**Finding the biaxial strain in the (001) plane that gives SrTiO3 (cubic perovskite) a target mean nearest-neighbour distance**

The question here is at which biaxial strain in the (001) plane the mean nearest-neighbour distance of SrTiO3 (cubic perovskite) reaches 2.1242 Å, within 0.0020 Å, and we answer it with PBE calculations in ABINIT. Runs are only possible at the following settings: -1.6, -0.8, 0, +0.8 and +1.6 %.

The first run, at 0 %, gives 2.1296 Å. Our current value is too high. Physics points the way here: stretching a crystal usually moves its atoms apart. Following that, we moved to −1.6 % and obtained 2.1060 Å. The target now lies between the results at −1.6 % and 0 %, so the next run is at −0.8 %, between the two. It gives 2.1178 Å. We have to stop here without a match. The settings −0.8 % and 0 % sit next to each other, and their results bracket the target of 2.1242 Å, but both miss it by more than the tolerance allows. The better one is 0 %, at 2.1296 Å, and a straight line between them crosses the target near −0.37 %.